Runs with PBEsol in Quantum ESPRESSO are to find the biaxial strain in the (110) plane at which the volume per atom of AlRu (CsCl type) is 13.326 Å³, within 0.030 Å³. Only -1.6, -0.8, 0, +0.8 and +1.6 % are available as settings.

Run 1, at 0 %, gives 13.172 Å³.

Value too low. Because stretching a crystal usually gives it more volume, the search moves to +1.6 %. Result: 13.450 Å³.

The last two points, joined by a straight line, give about +0.89 %. Closest available is +0.8 %, giving 13.310 Å³.

This lies within tolerance. No further runs are needed.